### Screening crystals of three elements for a given minimum direct gap

The task is to find, among 13 crystals of three elements, a crystal whose minimum direct gap is 2.603 eV within 0.200 eV. Calculations with r2SCAN in VASP treat one candidate after another. Each crystal structure had been relaxed with PBE beforehand.

Each candidate's mean atomic mass is already available, as listed here.

| candidate | structure | mean atomic mass (u) |
|---|---|---|
| NaBF4 | Cmcm | 18.3 |
| AlCuS2 | I-42d | 38.7 |
| LiGaO2 | P4/mmm | 27.2 |
| MgSnO2 | P4/nmm | 43.8 |
| YAlO3 | C2/m | 32.8 |
| Al4AsP3 | R3m | 34.5 |
| Hf3SnO8 | P-43m | 65.2 |
| Si2PbC3 | P3m1 | 49.9 |
| MgTeO | R3 | 56.0 |
| Sr2PdO3 | Immm | 54.9 |
| Ru2SiGe | P2_1 | 75.7 |
| NaBiS2 | Fdd2 | 74.0 |
| TiNiSi | half-Heusler | 44.9 |

Previous work on crystals of three elements shows that their mean atomic masses and minimum direct gaps mostly move in opposite directions, which guides the selection. Starting with Ru2SiGe, we obtain a minimum direct gap of 0.357 eV. To raise the result, we choose Sr2PdO3, whose mean atomic mass of 54.9 u is lower. The calculation gives 0.834 eV. The result is below the target. We turn to MgSnO2, whose mean atomic mass is lower at 43.8 u, and obtain 2.475 eV. Its value matches the target of 2.603 eV within the tolerance, so this is the crystal the search looked for.